At what strain along [100] under uniaxial stress does the volume per atom of Si3Ge (P2/m) reach 20.521 Å³, to within 0.010 Å³? We answer this with calculations using Tersoff in LAMMPS. In this exercise the calculations can be carried out only at the settings -1, -0.5, 0, +0.5 and +1 %, so the answer must be chosen from among these values.

A first calculation at 0 % yields 20.642 Å³.

So far the value is too high. Since stretching a crystal usually gives it more volume, the next setting should lie on the side that corrects this, and we therefore try -0.5 %, which gives 20.580 Å³.

A linear estimate from the last two points puts the target at roughly -0.98 %, so the next run is at -1 %, the nearest setting we can use. It yields 20.518 Å³.

This meets the target: at -1 % the value is 20.518 Å³, after three runs in all.